This search goes through 10 crystals of space group F-43m to find one with a maximum zone-centre phonon frequency without LO shift of 297.8 cm⁻¹ within 30.0 cm⁻¹. The calculations use PBE in VASP 6.6.1, one crystal at a time.

The table below gives the mean nearest-neighbour distance of the candidates, as obtained in earlier calculations.

| candidate | mean nearest-neighbour distance (Å) |
|---|---|
| KNaNbSbO6 | 2.1577 |
| BaCaYTaO6 | 2.2177 |
| GeCO4 | 1.4352 |
| Hf5SiN8 | 2.0111 |
| Mg2GaTl | 3.1225 |
| TaAlWMo | 2.7639 |
| HfGeO4 | 1.7982 |
| Mg2AlTl | 3.1053 |
| TiCoPtMo | 2.6428 |
| GeSnO4 | 1.7685 |

Among crystals of space group F-43m, a larger mean nearest-neighbour distance has mostly gone together with a lower maximum zone-centre phonon frequency without LO shift in earlier results. The search uses this as a guide. The first candidate is GeCO4, and its maximum zone-centre phonon frequency without LO shift comes out as 1215.5 cm⁻¹. That is above the target, so we choose TaAlWMo, whose mean nearest-neighbour distance of 2.7639 Å is larger. It gives 308.6 cm⁻¹. This is the crystal that was looked for, so the search ends here.